Which of 10 crystals of space group C222 has a shear modulus of 29 GPa, within 1 GPa? To find out, the shear modulus is calculated for one candidate at a time with GFN1-xTB in tblite 0.8.0.

Each candidate's mean nearest-neighbour distance is available from earlier calculations, and the table that follows sets these values side by side.

```
candidate     mean nearest-neighbour distance (Å)
Al4GaInP6                                    2.42
AlGa2In2P5                                   2.44
Al4Ga2SbAs4P                                 2.42
Al3As2P                                      2.39
Al6AsP5                                      2.40
Si4Ge6SnPb                                   2.50
AlGa2As3                                     2.45
In3AsP2                                      2.59
Ti8C3N                                       2.09
Si2Ge3Sn                                     2.48
```

In earlier results for crystals of space group C222, a larger mean nearest-neighbour distance has mostly been accompanied by a lower shear modulus. We use this trend to decide which of the candidates to examine.

Taking Al4GaInP6 first, we obtain 35 GPa.

Since the value lies above the target, we turn to a crystal with a larger mean nearest-neighbour distance, namely Si2Ge3Sn with 2.48 Å, and obtain 32 GPa.

Drawing a straight line through the two latest results, we expect the target near a mean nearest-neighbour distance of 2.54 Å. The closest remaining candidate is Si4Ge6SnPb (2.50 Å), which yields 30 GPa.

Because this result meets the target of 29 GPa within the tolerance, this crystal is the one the search was after.